A search among films that contain oxygen for a prescribed electron affinity

Using VASP 6.6.1 at the PBE level, we calculate the electron affinity of 13 films that contain oxygen one at a time until a value of 1.399 eV, within 0.100 eV, is found. For each candidate, the band gap is already available from earlier calculations and is reported below.

```
candidate       crystal structure                    film  band gap (eV)
MgSiO3(0001)                  R-3                   9.1 Å           4.02
VCrO4(110)                   Cmcm                   9.3 Å           0.19
ZrGeO4(100)                 I-4m2                   7.7 Å           2.68
Ba2CaMoO6(110)              Fm-3m                   9.0 Å           1.94
GaCuO2(11-20)            P6_3/mmc                   7.6 Å           0.59
Y2SO2(11-20)                P-3m1                   7.6 Å           2.60
ZnO(100)                 P4_2/mnm                   5.6 Å           1.37
Cu2O(111)                   Pn-3m                   7.4 Å           0.54
Bi2TeO2(101)               I4/mmm                   3.8 Å           0.95
SrMgO2(001)                  Pnma                   5.7 Å           2.87
Zn3Te2O(10-10)                  –  11 Å, O at the surface           0.59
ZnGeO3(11-20)                 R-3                  10.1 Å           1.69
LaCuO2(11-20)                R-3m                   3.9 Å           2.32
```

Earlier results for films that contain oxygen indicate that those with a larger band gap mostly have a smaller electron affinity, and this trend guides the choice of candidates. We begin with Ba2CaMoO6(110), for which the electron affinity is 3.219 eV. The result is above the target, so SrMgO2(001), with a larger band gap of 2.87 eV, is calculated next and gives 2.317 eV. A linear estimate from the last two results suggests that the target corresponds to a band gap near 3.82 eV. The nearest remaining candidate is MgSiO3(0001), with 4.02 eV, which yields 1.100 eV. The search concludes without identifying a suitable crystal. The data gathered so far, together with the search criterion, place the required band gap in the range 2.87 eV to 4.02 eV, yet no candidate still awaiting calculation lies in this range. The nearest value, 1.100 eV, belongs to MgSiO3(0001).